### Finding the strain along [010] under uniaxial stress that gives GaInN2 (Pmc2_1) the wanted minimum direct gap

We look for the strain along [010] under uniaxial stress that gives GaInN2 (Pmc2_1) a minimum direct gap of 0.58 eV, within 0.01 eV. Each run is a PBE+D4 calculation in CP2K. We did not relax the structures with the same method. The relaxation was done before, with PBEsol. Only the settings -1.5, -0.75, 0, +0.75 and +1.5 % can be used for the runs.

The first run is at +0.75 %. It gives 0.50 eV.

The result is below the target. To find the direction, we run at -0.75 %. This gives 0.55 eV.

We draw a straight line through the last two results. It meets the target at about -1.65 %. We run at -1.5 %, the closest setting we have, and get 0.58 eV.

We are close enough to 0.58 eV now, so we stop. In total we made three runs.